### Biaxial strain in the (0001) plane needed for a given density in MoP (WC type)

Which biaxial strain in the (0001) plane gives MoP (WC type) a density of 7.605 g/cm³, within 0.020 g/cm³? Runs with WC in Quantum ESPRESSO 7.5 settle it. Runs are possible only at the following settings: -3, -2, -1 and 0 %.

Starting at 0 % gives 7.407 g/cm³. The current value is too low. It is known that stretching a crystal usually lowers its density. This points to -2 %, and the run there gives 7.610 g/cm³. Close enough to the target. Search finished after two runs.